Search among 12 crystals of two elements for a mean nearest-neighbour distance of 2.7059 Å within 0.0200 Å, calculating one candidate at a time with LDA in SIESTA 5.4.2.

Each candidate with its known mean atomic mass:

| candidate | structure | mean atomic mass (u) |
|---|---|---|
| ScIr3 | Cu3Au type | 155.4 |
| PdTe | R-3m | 117.0 |
| Sb2S3 | P-3m1 | 67.9 |
| VFe3 | Cu3Au type | 54.6 |
| AlPd | CsCl type | 66.7 |
| PtW | Pmma | 189.5 |
| NbAs | NiAs type | 83.9 |
| SrPt2 | cubic Laves | 159.3 |
| Si3Ge5 | R3m | 55.9 |
| IrTe2 | CdI2 type | 149.1 |
| NiS | R3m | 45.4 |
| InS | rock salt | 73.4 |

The choice is guided by earlier results for crystals of two elements: where the mean atomic mass is higher, the mean nearest-neighbour distance is mostly larger.

Beginning with NbAs, the result is 2.6126 Å. The value lies below the target, and a candidate with a higher mean atomic mass is taken: PdTe (117.0 u), which gives 2.6162 Å. The result is too low, so IrTe2 follows, its mean atomic mass higher at 149.1 u. Result 2.6593 Å. By a straight line through the last two points, the target lies near 183.8 u in mean atomic mass. PtW (189.5 u) is nearest and gives 2.7186 Å. This is the crystal sought, found after four runs.